# Tuning the density of TiO2 (C2/m) by pressure

The target was a density of 3.713 g/cm³ for TiO2 (C2/m), with a tolerance of 0.006 g/cm³, and the setting to find was the pressure. All runs used PBE in the unnamed code. Only the settings 0, 2, 4 and 6 GPa were available for runs, so I could not check anything in between.

The starting point was 0 GPa, and the run there gave 3.634 g/cm³. With the result too low, I used the fact that pressure raises the density to pick the side of the next step. 4 GPa gave 3.713 g/cm³. Since that was close enough to 3.713 g/cm³, no further runs were needed.